**Tuning the density of LuNbSe6 (Pm) by pressure**

For LuNbSe6 (Pm), the density should reach 7.45 g/cm³, give or take 0.03 g/cm³. The setting varied is the pressure, and each run uses PBE+D3(BJ) in VASP 6.6.1. Runs are available only at the following settings: 0, 1, 2, 3 and 4 GPa.

Starting at 4 GPa, the calculation gives 7.51 g/cm³. At this point the value is too high. We know that pressure raises the density. Following that, the next choice is 2 GPa, and the result is 7.21 g/cm³. The target lies between the results at 2 GPa and 4 GPa, so the next run is at 3 GPa, between the two. It gives 7.34 g/cm³. Between 3 GPa and 4 GPa there is no available setting, and neither of them comes within the tolerance of the target. The target, 7.45 g/cm³, still lies between their two results. The closer of the pair is 4 GPa, at 7.51 g/cm³, and a straight-line estimate places the target at about 3.6 GPa.